This section describes a search among 12 crystals that contain germanium for an effective electron mass of 0.146 mₑ, with a tolerance of 0.030 mₑ. Calculations are performed with PBE in SIESTA 5.4.2, one candidate at a time.

Values of minimum direct gap from earlier calculations are given for each candidate in the following table.

| candidate | structure | minimum direct gap (eV) |
|---|---|---|
| LiAgGeO3 | Pmm2 | 0.964 |
| ZrHfGe2O8 | I-4 | 3.870 |
| MgZn2GeO4 | P-42m | 1.247 |
| Hf5GeN8 | R-3m | 0.718 |
| In2GeSnO7 | Cm | 1.285 |
| ZrTi2GeO8 | Imm2 | 1.317 |
| ZrSiGeO6 | P2 | 4.418 |
| Ga2Ge2O7 | Fd-3m | 0.662 |
| Sr2GeTe3 | P-3m1 | 1.033 |
| HfSi4GeN8 | R3m | 1.342 |
| ZnAg2GeS4 | I-42m | 0.463 |
| Hf2SiGeO8 | I-4m2 | 4.385 |

The choice of candidates is guided by earlier results for crystals that contain germanium, in which a larger minimum direct gap mostly goes with a larger effective electron mass. For ZnAg2GeS4, the first candidate, the calculated effective electron mass is 0.114 mₑ. This result is below the target, so a crystal with a larger minimum direct gap is taken next: Ga2Ge2O7, whose minimum direct gap is 0.662 eV. It gives 0.142 mₑ. The search ends here, since this crystal reaches the target of 0.146 mₑ within the tolerance after two runs.